We want to find the pressure at which Al2BN3 (P6_3mc) attains a band gap of 4.99 eV, to within 0.01 eV. This is done with a series of calculations using r2SCAN in VASP. The settings available for the runs are limited to 0, 4, 8 and 12 GPa.

Starting at 0 GPa, we obtain 4.95 eV.

An extreme setting was used for the first run, and the value it produced is too low. This leaves settings on one side only, and the natural next step is 8 GPa. That run gives 5.03 eV.

A straight line through the last two runs reaches the target at about 4.0 GPa. The nearest available setting is 4 GPa, and there the result is 4.99 eV.

Since this is within the tolerance, no further runs are needed, and the search ends after three runs.